Target: a volume per atom of 11.40 Å³ for Sc3InN4 (P4/mmm), within 0.01 Å³. Variable: strain along [001] under uniaxial stress. Method: LDA in SIESTA 5.4.2. Runs are possible only at the following settings: 0, +0.5, +1 and +1.5 %.

The first run, at 0 %, gives 11.31 Å³.

The current value is too low. Since stretching a crystal usually gives it more volume, the next run moves to +0.5 %, which gives 11.34 Å³.

Fitting a straight line to the last two results puts the target near +1.50 %. The run is made at +1.5 %, the nearest available setting, and gives 11.40 Å³.

The value is within the tolerance. The search ends.